Among 8 crystals that contain gallium, we look for a band gap of 1.5 eV, give or take 0.1 eV. The candidates are calculated one after another using PBEsol in Quantum ESPRESSO.

Earlier work has given us the formation energy for all candidates, shown in the following table.

| candidate | formation energy (eV/atom) |
|---|---|
| Al3Ga4N7 (R3m) | -0.992 |
| Al5GaP6 (Pm) | -0.548 |
| Ga2In2Sb3P (Amm2) | -0.091 |
| GaB2Sb3 (Cc) | 0.289 |
| GaInTe2 (R-3m) | -0.256 |
| Ga7Sb4P3 (R3m) | -0.167 |
| Al2Ga5SbAs6 (R3m) | -0.288 |
| Na2Ga2Si3GeO12 (P1) | -2.360 |

Earlier results give us a hint for crystals that contain gallium. Those whose formation energy is higher mostly have a band gap that is smaller, so we pick candidates with that in mind.

First up is Al3Ga4N7. Its band gap is 2.4 eV. We need to come down, so we try a higher formation energy: Al5GaP6 at -0.548 eV/atom, which gives 1.5 eV. That matches the target of 1.5 eV, so this is the crystal we were looking for, found after two runs.